Screening Young's moduli of crystals that contain gallium

This entry looks for a Young's modulus of 248.4 GPa, to within 7.0 GPa, among 11 crystals that contain gallium, calculating one candidate at a time with PBEsol in VASP 6.6.1. The table below collects the formation energy of each candidate, known from previous calculations.

| candidate | formation energy (eV/atom) |
|---|---|
| Ga2Ru (Fddd) | -0.435 |
| GaSiO3 (P-31m) | -2.386 |
| Al2GaSb3 (P3m1) | -0.113 |
| AlGa2As2P (Imm2) | -0.387 |
| AlGa2SbAs2 (I-4m2) | -0.263 |
| AlGa2SbP2 (Cm) | -0.310 |
| Al3Ga3Sb5As (P3m1) | -0.132 |
| ScAl6GaN8 (F-43m) | -1.369 |
| GaInCdSiAs4 (I-4) | -0.171 |
| Al3GaBiSb3 (Pmm2) | -0.051 |
| AlGaIn2Sb4 (P3m1) | -0.064 |

Guiding the choice: in earlier results for crystals that contain gallium, those with a higher formation energy mostly had a lower Young's modulus. Starting with AlGa2As2P, the result is 111.5 GPa. Too low. Next is ScAl6GaN8, which has a lower formation energy (-1.369 eV/atom), giving 245.1 GPa. Found it. This crystal meets the tolerance after two runs.